Selection of a crystal with a given elastic constant C12 from crystals of space group R3m

Which of 16 crystals of space group R3m has an elastic constant C12 of 154.03 GPa, within 5.00 GPa? The elastic constant C12 is calculated with MACE-MPA-0 in MACE 0.3.16, one candidate at a time. For each candidate, the volume per atom from earlier calculations is given in the table below.

| candidate | volume per atom (Å³) |
|---|---|
| Zr3Ti4N7 | 10.715 |
| Al3Ga2AsN4 | 13.344 |
| TlCdSbS | 32.474 |
| CdSnPb2Se4 | 27.813 |
| SrTiO3 | 12.374 |
| Mn3GaFe3Si | 11.721 |
| Zn3Cd2Se2S3 | 24.002 |
| ScBAsP | 18.379 |
| MgSnAsP | 26.965 |
| CoNi2Cu2 | 11.293 |
| Ti2Co7Mo4 | 12.739 |
| Ga5As4P | 23.055 |
| LaTlSeS | 31.473 |
| AlCoCu2 | 12.164 |
| Cu3AgPd2Sn2 | 16.043 |
| Al4InSb5 | 31.035 |

In earlier results for crystals of space group R3m, the volume per atom and the elastic constant C12 mostly change in opposite directions: a larger volume per atom is accompanied by a lower elastic constant C12. The choice of candidates follows this trend.

A first calculation is made for MgSnAsP, giving 46.96 GPa. Since the result is too low, a smaller volume per atom is required. The candidate Zr3Ti4N7 (10.715 Å³) gives 154.65 GPa. This is the crystal that was sought, and the search ends after two runs.